Target: a Debye temperature of 485 K (tolerance 20 K) among 10 crystals of space group Cm. I run PET-OMat-S in UPET 0.3.1 on one candidate after another. Table of mean nearest-neighbour distance for the candidates, taken from earlier calculations:

| candidate | mean nearest-neighbour distance (Å) |
|---|---|
| Ge6SnPbTe8 | 2.8673 |
| TaW3Si7Ge | 2.6343 |
| YSc3GaN5 | 2.2003 |
| TiWSnTe6 | 2.7779 |
| Mg2Cd2TeSe3 | 2.6496 |
| NbW2Si5Ge | 2.6439 |
| AlB5P2N4 | 1.5957 |
| W2P3N | 2.0459 |
| MnCo2NiB2 | 2.1204 |
| AlIn2As2P | 2.4852 |

In earlier results for crystals of space group Cm, mean nearest-neighbour distances and Debye temperatures mostly move in opposite directions, a larger mean nearest-neighbour distance with a lower Debye temperature. That guides which candidate I try. The first crystal I calculate is Ge6SnPbTe8, with a Debye temperature of 181 K. The result is too low. Next is YSc3GaN5, with a mean nearest-neighbour distance of 2.2003 Å, which is smaller. It gives 586 K. The linear estimate from the last two results is a mean nearest-neighbour distance of roughly 2.3666 Å. The closest remaining candidate is AlIn2As2P, at 2.4852 Å. Result: 290 K. No match found. I made three runs in total. The data so far and the search rule suggest the crystal should have a mean nearest-neighbour distance from 2.2003 Å to 2.4852 Å, but every candidate left untried falls outside that range. The closest was YSc3GaN5 (586 K).